Identifying a crystal with a specified elastic constant C44 among crystals of space group Fm-3m

Among 10 crystals of space group Fm-3m, one with an elastic constant C44 of 37.58 GPa within 4.00 GPa is sought. Each candidate is calculated separately using MACE-MPA-0 in MACE.

Values of the mean nearest-neighbour distance from earlier calculations are available for the candidates and are summarised below.

```json
[
  {"candidate": "Cs2HfCl6", "mean nearest-neighbour distance (Å)": 2.76},
  {"candidate": "Ba2AlSbO6", "mean nearest-neighbour distance (Å)": 2.17},
  {"candidate": "Ba2GaOsO6", "mean nearest-neighbour distance (Å)": 2.19},
  {"candidate": "Sr2HfGeO6", "mean nearest-neighbour distance (Å)": 2.11},
  {"candidate": "Mg7V", "mean nearest-neighbour distance (Å)": 3.13},
  {"candidate": "LaYAl2O6", "mean nearest-neighbour distance (Å)": 2.04},
  {"candidate": "Sr2TiGeO6", "mean nearest-neighbour distance (Å)": 2.09},
  {"candidate": "Sr2ZrSnO6", "mean nearest-neighbour distance (Å)": 2.24},
  {"candidate": "BaSrTi2O6", "mean nearest-neighbour distance (Å)": 2.16},
  {"candidate": "Na2TaNbO6", "mean nearest-neighbour distance (Å)": 2.16}
]
```

Among crystals of space group Fm-3m, a larger mean nearest-neighbour distance has mostly gone together with a lower elastic constant C44 in earlier results, and the choice was made accordingly.

For the first candidate, Sr2TiGeO6, the result is 123.20 GPa. The value is above the target, and Mg7V, with a larger mean nearest-neighbour distance of 3.13 Å, is tried next. It gives 35.37 GPa. The target is met by Mg7V, with a value of 35.37 GPa.